To find which of 14 films that contain tin reaches a work function of 4.55 eV within 0.02 eV, the work function is calculated for one candidate after another with PBEsol in Quantum ESPRESSO. From earlier calculations, the mean nearest-neighbour distance values are as follows.

\begin{tabular}{lrrr}
\hline
candidate & crystal structure & film & mean nearest-neighbour distance (Å) \\
\hline
MnAl2ReSn2(001) & P-4m2 & 6.1 Å & 2.66 \\
SnP(110) & I4mm & 5.4 Å & 2.64 \\
ZnSnSb2(110) & I-42d & 6.7 Å & 2.67 \\
CuPtSn2(11-20) & P-3m1 & 8.2 Å & 2.63 \\
Ni3Sn4(110) & C2/m & 11.4 Å & 2.53 \\
SiSn(11-20) & NiAs type & 5.7 Å & 2.73 \\
SnPb(0001) & – & 12 Å, Sn at the surface & 3.32 \\
Mn3Sn(0001) & P6\_3/mmc & 8.5 Å & 2.52 \\
LaSn2(100) & Cmmm & 6.8 Å & 3.22 \\
PtSn4(001) & Ccce & 12.8 Å & 2.70 \\
Si4Ge2SnC3(100) & I-4m2 & 5.2 Å & 1.98 \\
IrSn2(110) & fluorite & 6.7 Å & 2.70 \\
SrSnP(001) & P4/nmm & 8.9 Å & 2.62 \\
Sn3Se2S(10-10) & P-3m1 & 3.6 Å & 2.65 \\
\hline
\end{tabular}

Trend from earlier results, limited to films that contain tin: larger mean nearest-neighbour distance, mostly smaller work function. Candidates are picked accordingly.

First calculated: Ni3Sn4(110), at 4.48 eV.

The result falls short of the target. Next is a crystal with a smaller mean nearest-neighbour distance, Mn3Sn(0001) (2.52 Å), which gives 4.54 eV.

This crystal meets the criterion, so no further candidates are checked.